Search among crystals of three elements for a given effective hole mass

Calculations with r2SCAN in GPAW 26.7.0 were made for one candidate after another, to find among 11 crystals of three elements one with an effective hole mass of 0.46 mₑ within 0.08 mₑ.

Earlier calculations had already given the band gap of every candidate. These values were as follows.

```
candidate	structure	band gap (eV)
AlAuTe2	I-42d	0.756
TiSiO4	I-4m2	2.456
K3InF6	Fm-3m	6.097
LuNbO4	P2/c	3.830
In4AsP3	Cm	0.796
GePbC2	P-4m2	0.564
CdPbSe2	P6_3mc	1.395
CsMgF3	cubic perovskite	7.975
YAlN2	P3m1	2.272
ZnHgS2	Pmc2_1	1.026
CdCS3	R-3c	0.902
```

Earlier results for crystals of three elements had shown that those with a larger band gap mostly had a larger effective hole mass. This guided the choice of candidates.

First, GePbC2 was calculated, giving 0.13 mₑ. The result fell short of the target, and CdPbSe2, whose band gap was 1.395 eV, was chosen for its larger band gap. It gave 1.26 mₑ. A linear estimate through the last two results suggested a band gap near 0.807 eV. The nearest remaining candidate, In4AsP3 at 0.796 eV, yielded 0.16 mₑ. A linear estimate from the last two results placed the target near a band gap of 0.959 eV. The closest remaining candidate was CdCS3, at 0.902 eV, which gave 0.92 mₑ. The search was stopped at this point. Judged by the results and by the rule behind the search, the crystal sought should have had a band gap from 0.796 eV to 0.902 eV. None of the untried candidates lay within these bounds. The closest value recorded, 0.16 mₑ, belonged to In4AsP3.